A wanted band gap sought among crystals of space group Amm2

The search concerns 10 crystals of space group Amm2, of which one with a band gap of 0.58 eV (within 0.10 eV) is wanted. Each band gap is calculated separately with AM05 in SIESTA 5.4.2. For each candidate, the mean nearest-neighbour distance from earlier calculations is shown in the table.

| candidate | mean nearest-neighbour distance (Å) |
|---|---|
| BaSrZr2O6 | 2.2105 |
| SnPbSbCl | 3.0173 |
| KLaZr2O6 | 2.1927 |
| Li2NbVO6 | 1.8233 |
| BaTiO3 | 2.0674 |
| Sr2NbBiO6 | 2.0389 |
| NbPb2BiO6 | 2.0789 |
| Cd4SeS3 | 2.5340 |
| BaTi2PbO6 | 2.0401 |
| ZnCd3Te2Se2 | 2.6080 |

For crystals of space group Amm2, a larger mean nearest-neighbour distance has mostly been found together with a smaller band gap. The next candidate is chosen on this basis.

For BaTiO3, taken first, the band gap is found to be 2.14 eV. As the value is too high, Cd4SeS3 is calculated next, its mean nearest-neighbour distance being larger at 2.5340 Å. The result is 1.01 eV. Linear estimation from the last two results gives a mean nearest-neighbour distance of about 2.7116 Å. The nearest remaining candidate, ZnCd3Te2Se2 (2.6080 Å), is calculated and gives 0.59 eV. This crystal is therefore the one sought, and the search is ended.